Looking for the right Fermi velocity among crystals that contain bismuth

Among 16 crystals that contain bismuth, the aim is one with a Fermi velocity of 2.88 ×10⁵ m/s, give or take 0.30 ×10⁵ m/s. The Fermi velocity is calculated with PBE in GPAW 26.7.0 for one candidate after another. These values rest on structures that had already been relaxed with a different method, PBEsol. Each candidate comes with a known mean atomic mass, shown in the following table.

```
candidate         mean atomic mass (u)
Ag2Bi (R-3m)                     141.6
InBi (Immm)                      161.9
GeBiTe2 (P2/m)                   134.2
CuBiTe2 (R3m)                    131.9
NiBi (NiAs type)                 133.8
ScBi (rock salt)                 127.0
LiBi (P4/mmm)                    108.0
CuBiTe2 (P3m1)                   131.9
InBiS2 (P-6m2)                    97.0
AuBiTe2 (R3m)                    165.3
MnSnBiN (P3m1)                    99.2
ZnInNiBi (P3m1)                  112.0
MnCrBiP (P3m1)                    86.7
MnBi (NiAs type)                 132.0
RhBi (NiAs type)                 155.9
AuSn2Bi (P-3m1)                  160.8
```

For crystals that contain bismuth, earlier calculations suggest that the Fermi velocity is mostly higher when the mean atomic mass is higher. The choice of candidates follows that trend.

1. First up is RhBi, with a result of 6.40 ×10⁵ m/s.
2. Since the value is above the target, CuBiTe2 (R3m) follows, its mean atomic mass of 131.9 u being lower. It returns 4.14 ×10⁵ m/s.
3. A linear estimate aims at a mean atomic mass of about 118.5 u, and ZnInNiBi, at 112.0 u, is the nearest candidate remaining. It gives 8.13 ×10⁵ m/s.
4. Here ZnInNiBi goes the wrong way, which shows that mean atomic mass is not the whole story. The search continues. Since the value is above the target, MnCrBiP follows, its mean atomic mass of 86.7 u being lower. It returns 2.97 ×10⁵ m/s.

This is the crystal the search was looking for, found after four runs.